We look for a density of 10.327 g/cm³, within 0.300 g/cm³, among 9 crystals of space group P3m1. Each candidate is calculated separately. The method is LDA, the program VASP 6.6.1. For each candidate we already know the mean atomic mass:

```
candidate	mean atomic mass (u)
ScAgO2	46.21
TiFe8WMo2	72.53
In6SbAs3N2	88.62
Mg4Te3Se	69.87
GaAlP2	39.66
Ti2Nb2MnFe7	60.62
Sn3C	92.04
SrGaSiH	46.61
Ni2PdPtSi2	79.18
```

The mean atomic mass helps us here. In earlier results for crystals of space group P3m1, crystals with a higher mean atomic mass mostly also had a higher density.

We begin with Ti2Nb2MnFe7 and obtain 8.537 g/cm³.

The value is below the target. Next comes TiFe8WMo2, whose mean atomic mass is higher at 72.53 u. The result is 10.565 g/cm³.

This crystal meets the target of 10.327 g/cm³. The search ends after two runs.